At which pressure does the change in volume per atom of K2SiF6 (Fm-3m) come to −19.5 %, within 0.7 %? Calculations with PBEsol in VASP 6.6.1 are used to answer this. The available settings are limited to 3, 6, 9 and 12 GPa.

A first run at 3 GPa yields −9.6 %. The first run used the setting at one end of the range. Its value was too high. Only settings on one side are left, so 9 GPa is next. It gives −19.5 %. This is within the tolerance, and the search ends here.